**The lattice parameter b of NbBr2Cl2 (Cm) as a function of pressure**

At which pressure the lattice parameter b of NbBr2Cl2 (Cm) reaches 6.84 Å, within 0.01 Å, is determined below by a series of PBE+D3(BJ) calculations in VASP. The available runs are restricted to the settings 0, 1.5, 3 and 6 GPa.

The first run, at 0 GPa, gives 6.97 Å. As the current value is too high and pressure usually shortens the lattice parameters, the search moves to 1.5 GPa. The result there is 6.90 Å. A straight line through the last two runs reaches the target at about 2.8 GPa. The nearest available setting is 3 GPa, which gives 6.85 Å. This lies within the tolerance, and the search is complete after three runs.

For reference, the complete sequence of runs is tabulated below.

| pressure (GPa) | b (Å) |
|---|---|
| 0 | 6.97 |
| 1.5 | 6.90 |
| 3 | 6.85 |